Pressure as a means of setting the lattice parameter b of Si11Ge3 (Imm2)

Calculations with Tersoff in LAMMPS are used to locate the pressure at which the lattice parameter b of Si11Ge3 (Imm2) reaches 3.8063 Å to within 0.0040 Å. Runs are limited to 0, 1.5, 3 and 6 GPa, and no intermediate settings are available.

The initial calculation at 1.5 GPa yields 3.8574 Å. So far the value is too high. It is known that pressure usually shortens the lattice parameters. The search therefore moves to 6 GPa, which gives 3.8047 Å. With this, the target of 3.8063 Å is met within the tolerance, and the search stops here.